At which pressure does the band gap of Hf2GeSnO8 (Cmm2) reach 2.630 eV, within 0.020 eV? Calculations with PBE in Quantum ESPRESSO answer this. Only the settings 0, 2, 4, 6 and 8 GPa are available for runs.

Starting at 4 GPa, the result is 2.485 eV. This is too low, and one run does not show which way to go, so a second run is made at 8 GPa. It gives 2.639 eV.

This meets the target 2.630 eV within the tolerance. The search ends here, after two runs. An exact value of 2.630 eV would lie at about 7.77 GPa, by interpolation.